Using PBE+D3(BJ) in VASP 6.6.1, we calculate the formation energy of 11 crystals that contain hafnium one at a time until one reaches -0.93 eV/atom, within 0.03 eV/atom. For each candidate, the mean atomic mass is known in advance, as the following table shows.

| candidate | structure | mean atomic mass (u) |
|---|---|---|
| ZrHfTeSeS2 | Pm | 90.07 |
| HfPdTe2Se2 | Pm | 116.34 |
| HfSeS | C2/m | 96.51 |
| Hf2Br3Cl3 | Cm | 87.88 |
| HfPt2S6 | C2/m | 84.56 |
| ZrHfTaSe6 | P312 | 102.72 |
| ZrHfSeS3 | Pm | 74.14 |
| Hf2Sn2TeSe4S3 | Pm | 94.51 |
| Hf2TeS3 | P3m1 | 96.79 |
| HfTi3S8 | P-3m1 | 48.21 |
| Hf2Pt3Se10 | P-3m1 | 115.46 |

To decide which candidate to try, we rely on earlier results for crystals that contain hafnium, in which those with a higher mean atomic mass mostly also have a higher formation energy.

1. Beginning with Hf2Sn2TeSe4S3, we find a formation energy of -0.84 eV/atom.
2. The result is too high, so we pick Hf2Br3Cl3, which has a lower mean atomic mass of 87.88 u. Its calculation gives -1.62 eV/atom.
3. The result is too low, so we pick ZrHfTeSeS2, which has a higher mean atomic mass of 90.07 u. Its calculation gives -1.37 eV/atom.

After three runs, the search stops without finding the crystal it was meant to find. The rule behind the search and the values obtained so far place the wanted mean atomic mass between 90.07 u and 94.51 u, but no remaining candidate has a mean atomic mass in that range. Of the crystals computed, Hf2Sn2TeSe4S3 came closest, with -0.84 eV/atom.